# Using the biaxial strain in the (100) plane to bring the mean nearest-neighbour distance of TaInO4 (Cmmm) to a chosen value

We used VASP with PBE to work out which biaxial strain in the (100) plane gave TaInO4 (Cmmm) a mean nearest-neighbour distance of 2.018 Å, allowing 0.001 Å either way. Only the settings -2, -1, 0, +1 and +2 % are admissible for the calculations.

We opened with a run at 0 %. It returned 2.023 Å.
Since stretching a crystal usually moves its atoms apart, and our value was too high, we went to -2 % next. It came out at 2.013 Å.
Joining the last two results with a straight line pointed to about -1.0 % for the target. The run at -1 %, the nearest available setting, gave 2.018 Å.
That landed within the tolerance, which ended the search.